### A target formation energy among crystals that contain yttrium

The aim is to find, among 12 crystals that contain yttrium, one with a formation energy of -0.533 eV/atom, to within 0.100 eV/atom. The formation energy is calculated with PBEsol in VASP, one candidate at a time. The mean nearest-neighbour distance of each candidate, from earlier calculations, is listed below.

```
candidate	mean nearest-neighbour distance (Å)
Y4Al2Si4SnPb (P-1)	2.77
Y2Ni2BiSb (R3m)	2.71
YNiSb (half-Heusler)	2.72
LuYAl2O6 (R3)	2.00
YAl2GaO6 (Pm)	1.87
YZn (CsCl type)	3.05
Na3YF6 (P2_1/c)	2.19
YTaO4 (Pmn2_1)	1.94
YBiO3 (P-3m1)	2.32
Y2GaBN4 (P3m1)	1.88
YSc2Al3N6 (P2/m)	2.06
KYTi2O6 (I-42m)	2.06
```

In crystals that contain yttrium, as earlier results show, a higher formation energy mostly accompanies a larger mean nearest-neighbour distance. The search uses this as a guide.

Candidate one is Y2GaBN4: -0.699 eV/atom. The result falls short, so a larger mean nearest-neighbour distance is tried: YTaO4, at 1.94 Å, gives -3.177 eV/atom. The result for YTaO4 moved away from the target, against the rule of thumb, so the mean nearest-neighbour distance is not all that counts. The search continues. As the value is below the target, YNiSb is chosen next for its larger mean nearest-neighbour distance of 2.72 Å. It yields -0.952 eV/atom. Drawing a straight line through the last two points gives a mean nearest-neighbour distance of roughly 2.87 Å. Nearest among the rest is Y4Al2Si4SnPb (2.77 Å), yielding -0.548 eV/atom. That matches the target of -0.533 eV/atom within the tolerance, so this is the crystal looked for, found after four runs.